The task is to find, among 12 crystals of space group Pmn2_1, a crystal whose transverse speed of sound is 3.3 km/s. A deviation of 0.1 km/s is allowed. The calculations use MACE-MPA-0 in MACE, one crystal after another.

We already know the volume per atom of every candidate from earlier calculations. The values are as follows.

```
candidate	volume per atom (Å³)
Ti2NiIrSi2	14.054
In2TeSe	31.759
TiSiO4	9.314
InBAsP	19.610
PtIrSiGe	15.542
TiNbSe4	22.065
CdBi2O6	14.945
PtIrGe2	16.295
PtIrSi2	14.864
GaAlSb2	29.845
Ca2SeSO6	14.648
VCoAs2	14.674
```

Among crystals of space group Pmn2_1, a larger volume per atom mostly goes with a lower transverse speed of sound. This is known from earlier results, and it guides our choice. Start with PtIrGe2. Its transverse speed of sound is 2.1 km/s. The result lies below the target. So we turn to TiSiO4, which has a smaller volume per atom of 9.314 Å³. Its value is 5.9 km/s. The last two results define a straight line. On it, the target falls at a volume per atom of about 14.090 Å³. Ti2NiIrSi2 comes closest, with 14.054 Å³, and gives 3.2 km/s. This matches the target of 3.3 km/s, so this crystal is the answer.